This entry tracks a search over thickness of a film with (010) faces for Hg4TeSeS2 (Cm). The target is a minimum direct gap of 1.14 eV within 0.05 eV, and each run uses LDA in SIESTA. Relaxation of the structures was done separately, with PBEsol, ahead of these runs. Runs can be done at 4.3, 6.5, 8.6 and 10.8 Å only.

A first run is made at 4.3 Å and gives 1.63 eV.

With the starting run at the edge of the range and its value too high, all remaining candidates lie on one side. Result for 6.5 Å: 1.14 eV.

That is within tolerance, so the search stops here.